**What share of S replaced by Se gives LaSO (Cmce) the volume per atom we are after**

The aim here is to find the share of S replaced by Se at which LaSO (Cmce) has a volume per atom of 20.185 Å³, give or take 0.070 Å³, using calculations with SevenNet-l3i5 in SevenNet 0.13.0. Any answer has to come from a short list, since runs are available at 0, 25, 50, 75 and 100 % and nowhere in between.

Starting at 25 %, we obtain 19.986 Å³. The result lies below the target. To learn which way to move, we need a second point, so the next run is at 50 %. It comes out at 20.319 Å³. No available setting hits the target. The neighbouring settings 25 % and 50 % bracket 20.185 Å³, yet both miss it by more than the tolerance allows. The nearest result comes from 50 %, with 20.319 Å³. Interpolating linearly between them puts the target at roughly 40 %.